**Adjusting biaxial strain in the (0001) plane to reach a target maximum zone-centre phonon frequency without LO shift for ScGaCu2O4 (P-3m1)**

PBE calculations in VASP are used to find the biaxial strain in the (0001) plane at which ScGaCu2O4 (P-3m1) has a maximum zone-centre phonon frequency without LO shift of 725.43 cm⁻¹, to within 1.00 cm⁻¹. Only the settings -3, -1.5, 0, +1.5 and +3 % are open for runs.

First run at 0 %: 721.49 cm⁻¹. Too low. One run does not show which way to go, so a second run is made at +1.5 %: 716.87 cm⁻¹. On a straight line through the last two runs, the target falls at about −1.3 %. The run at −1.5 %, closest to that, gives 725.46 cm⁻¹. This meets the target within the tolerance, and no further runs are needed.